The task is to find, among 10 crystals of space group P6/mmm, one whose density is 5.81 g/cm³, within 0.20 g/cm³. Candidates are calculated one after another with SevenNet-l3i5 in SevenNet 0.13.0. The mean atomic mass of each candidate is already known and listed below:

| candidate | mean atomic mass (u) |
|---|---|
| KAs4IO6 | 46.81 |
| LaCo3Si2 | 61.98 |
| Cs2Zn3N2O | 63.25 |
| LaFe3Si2 | 60.44 |
| LaCu2 | 88.67 |
| PtPb | 201.14 |
| TiCo6Ge6 | 64.40 |
| MgCu2 | 50.47 |
| LaZn3Si2 | 65.20 |
| YH2F | 27.48 |

For crystals of space group P6/mmm, earlier results show that the density is mostly higher where the mean atomic mass is higher. We let this guide the search.

The calculation for KAs4IO6, our first candidate, gives a density of 3.88 g/cm³. Because the result is too low, LaZn3Si2 is calculated next. Its mean atomic mass of 65.20 u is higher, and it yields 5.86 g/cm³. This crystal meets the target, and the search ends after two runs.